To determine at which share of As replaced by Sb the formation energy of Al5GaAs5P (Pm) comes to -0.349 eV/atom (within 0.010 eV/atom), we performed a series of PBE calculations with VASP. Runs can be carried out only at 0, 40, 60, 80 and 100 %, with no intermediate settings.

A first calculation at 80 % gives a value of -0.250 eV/atom.

The result lies above the target. Because the direction of change is not yet known, a second run at 40 % was performed, which gives -0.346 eV/atom.

This agrees with the target of -0.349 eV/atom within the tolerance, and the search therefore ends here.